At what strain along [001] under uniaxial stress does the band gap of Al3InAs4 (P-43m) reach 2.29 eV, to within 0.01 eV? This question is addressed here by calculations with B3LYP in PySCF. These calculations start from structures that had already been relaxed with PBE. The set of settings at which calculations were possible is limited to 0, +0.75, +1.5 and +2.25 %.

Calculated at 0 %, the value is 2.41 eV. A value that is too high at an extreme setting leaves only one direction open. Accordingly, +0.75 % was examined next, and it gave 2.37 eV.

The last two results, joined by a straight line, indicate a setting of about +2.25 %. The next run uses the closest available value, +2.25 %, and gives 2.29 eV. The result is therefore within the tolerance, and the search concludes.